**Finding the biaxial strain in the (001) plane that gives KNbO3 (P4mm) a chosen mean nearest-neighbour distance**

The aim is to find the biaxial strain in the (001) plane at which KNbO3 (P4mm) has a mean nearest-neighbour distance of 2.1225 Å, within 0.0020 Å. The runs use LDA in VASP 6.6.1. Runs can be made at 0, +0.75, +1.5 and +2.25 % only.

A first calculation at 0 % yields 2.0947 Å. So far the value was too low. The search moved to +1.5 % because stretching a crystal usually moves its atoms apart. This run gave 2.1215 Å. The value is within the tolerance of the target, so the search stopped.